# Finding a crystal with a chosen in-plane Young's modulus among sheets that contain boron

This section records a search among 8 sheets that contain boron for one with an in-plane Young's modulus of 151.6 N/m, with a tolerance of 2.0 N/m. Candidates are calculated one after another with PBE using VASP.

Values of the mean nearest-neighbour distance for all candidates, obtained in earlier calculations, are collected in the table below.

\begin{tabular}{lr}
\hline
candidate & mean nearest-neighbour distance (Å) \\
\hline
BAs & 1.9575 \\
B4P3N & 1.6497 \\
Al3BN4 & 1.6244 \\
B2PN & 1.5636 \\
AlBN2 & 1.5393 \\
AlB3N4 & 1.5012 \\
BSb & 2.1579 \\
BP & 1.8546 \\
\hline
\end{tabular}

Previous work on sheets that contain boron shows that a larger mean nearest-neighbour distance usually goes with a lower in-plane Young's modulus. Within sheets that contain boron, this serves as a guide when choosing which candidate to calculate. First, BSb is calculated, giving an in-plane Young's modulus of 87.0 N/m. Too low, so the search moves to a smaller mean nearest-neighbour distance. B4P3N, at 1.6497 Å, yields 152.3 N/m. This is the crystal sought, as its value is close enough to 151.6 N/m.